Using MACE at the MACE-MPA-0+D3(BJ) level, we searched for the biaxial strain in the (0001) plane giving AlGa2N3 (P3m1) a volume per atom of 11.6 Å³, within 0.1 Å³. The settings open to us are limited to 0, +1.5, +3 and +4.5 %.

The first run, at 0 %, gives 11.1 Å³.
Stretching a crystal usually gives it more volume, as is well established. With the value too low, the search moves to +3 % and obtains 11.6 Å³.
This is close enough to 11.6 Å³, and the search ends after two runs.